### Searching crystals of space group P-3m1 that contain molybdenum for a wanted Fermi velocity

Among 13 crystals of space group P-3m1 that contain molybdenum, we looked for one with a Fermi velocity of 5.67 ×10⁵ m/s, within 0.20 ×10⁵ m/s. The Fermi velocity was calculated with PBEsol in the unnamed code, candidate by candidate.

The table below lists the known mean atomic mass of each candidate.

<table>
<tr><th>candidate</th><th>mean atomic mass (u)</th></tr>
<tr><td>ZrMoN2</td><td>54</td></tr>
<tr><td>NbMoN2</td><td>54</td></tr>
<tr><td>WMoN2</td><td>77</td></tr>
<tr><td>W2Mo</td><td>155</td></tr>
<tr><td>IrMo</td><td>144</td></tr>
<tr><td>TiMoN2</td><td>43</td></tr>
<tr><td>VMoN2</td><td>44</td></tr>
<tr><td>TiMoC2</td><td>42</td></tr>
<tr><td>WMoC2</td><td>76</td></tr>
<tr><td>NbMoAs2</td><td>85</td></tr>
<tr><td>RuMo</td><td>99</td></tr>
<tr><td>VMoC2</td><td>43</td></tr>
<tr><td>Nb2Mo</td><td>94</td></tr>
</table>

The choice followed earlier results for crystals of space group P-3m1 that contain molybdenum. In these, the Fermi velocity was mostly higher where the mean atomic mass was higher. The first candidate was ZrMoN2. Its Fermi velocity came out as 3.48 ×10⁵ m/s. This was too low. We picked Nb2Mo, with a higher mean atomic mass of 94 u. The result was 5.59 ×10⁵ m/s. The crystal matched the target. We stopped here.